The task is to identify which of 10 crystals of space group Pmn2_1 has a maximum zone-centre phonon frequency without LO shift within 20.00 cm⁻¹ of 213.99 cm⁻¹, calculating the maximum zone-centre phonon frequency without LO shift with PBEsol in VASP for one candidate at a time. Earlier calculations give the bulk modulus of each candidate, listed below.

<table>
<tr><th>candidate</th><th>bulk modulus (GPa)</th></tr>
<tr><td>CoNiB2</td><td>304.20</td></tr>
<tr><td>OsSnSe</td><td>141.26</td></tr>
<tr><td>SiCN2</td><td>203.42</td></tr>
<tr><td>Ga2SbAs</td><td>58.19</td></tr>
<tr><td>RuSO</td><td>219.19</td></tr>
<tr><td>FeNiSi2</td><td>206.01</td></tr>
<tr><td>MgZnSe2</td><td>55.51</td></tr>
<tr><td>Al2SbAs</td><td>61.60</td></tr>
<tr><td>TiWN</td><td>288.39</td></tr>
<tr><td>Zn2TeSe</td><td>56.47</td></tr>
</table>

Within crystals of space group Pmn2_1, earlier results link a higher bulk modulus to a higher maximum zone-centre phonon frequency without LO shift in most cases. Candidates are chosen with this in mind.

First, FeNiSi2 is calculated. Its maximum zone-centre phonon frequency without LO shift is 496.98 cm⁻¹. Above target, so the search moves to OsSnSe, with a lower bulk modulus (141.26 GPa), and obtains 277.61 cm⁻¹. The result exceeds the target. Moving to a lower bulk modulus, we take Al2SbAs (61.60 GPa), which gives 358.95 cm⁻¹. Against expectation, Al2SbAs moves the result away from the target. The bulk modulus is therefore not the only factor, and further candidates follow. Since the value is above the target, the next candidate has a lower bulk modulus: Zn2TeSe at 56.47 GPa, giving 213.33 cm⁻¹. This is the crystal the search was looking for.